At which share of Ga replaced by Al does the Poisson's ratio of GaSb (zinc blende) come to 0.240, within 0.001? We settle this by calculations with r2SCAN in GPAW. Calculations are available only at the following settings: 0, 25, 50, 75 and 100 %.

A first calculation at 75 % yields 0.251. Being above the target, this result calls for a second run to find the trend. At 50 % we obtain 0.246. The last two runs, joined by a straight line, suggest about 20 %. We therefore try 25 %, the nearest available setting, which gives 0.241. The result at 25 %, 0.241, is close enough to 0.240, so we stop here after three runs.

It is useful to see these runs side by side, so the table below repeats each of them in the order in which it was made.

\begin{tabular}{lr}
\hline
share replaced (\%) & Poisson's ratio \\
\hline
75 & 0.251 \\
50 & 0.246 \\
25 & 0.241 \\
\hline
\end{tabular}